Let's find which pressure brings the lattice parameter a of WCS (C2/m) to 8.266 Å, within 0.003 Å. The calculations use r2SCAN in VASP. We can only run the calculation at a fixed set of settings, namely 0, 2.5, 5, 7.5 and 10 GPa.

Our first setting is 0 GPa, and it gives 8.325 Å. The current value is too high. It is known that pressure usually shortens the lattice parameters. Following that, the next setting is 2.5 GPa, with a result of 8.311 Å. A straight line through the last two results hits the target at roughly 10.5 GPa. The nearest setting to that is 10 GPa, which gives 8.268 Å. So the result falls within the tolerance, and the search is finished after three runs.